The question is at which thickness of a film with (110) faces the ionisation energy of GaSb (zinc blende) reaches 4.565 eV, within 0.008 eV. We answer it with LDA calculations in SIESTA 5.4.2. The structures used here were first relaxed with PBEsol. The tabulated values were then calculated on those fixed structures. Only the settings 4.3, 8.6, 13 and 17.3 Å can be used here, so any value in between has to be judged from these runs.

We start at 4.3 Å. This gives 4.895 eV. Starting from an extreme setting, the first result was too high. Settings on that side are exhausted by definition, so we move inward to 8.6 Å. The result there is 4.621 eV. We moved toward the target but did not reach it, so we continue to 13 Å. The result is 4.567 eV. That meets the target within the tolerance, which ends the search after three runs.